Entropy at 298 K of Li2Se (antifluorite) as a function of share of Li replaced by Na

We look for the share of Li replaced by Na at which Li2Se (antifluorite) has an entropy at 298 K of 32.24 J/(K·mol of atoms), within 0.60 J/(K·mol of atoms). The runs use PBEsol in VASP. The calculations are restricted to the settings 0, 12.5, 50, 87.5 and 100 %.

Starting at 12.5 % gives 27.03 J/(K·mol of atoms).

The value is too low, and the direction is not yet known. A second run at 0 % gives 25.02 J/(K·mol of atoms).

A straight line through the last two runs reaches the target at about 45 %. The nearest available setting is 50 %, which gives 32.63 J/(K·mol of atoms).

The result lies within the tolerance, and the search stops here, after three runs.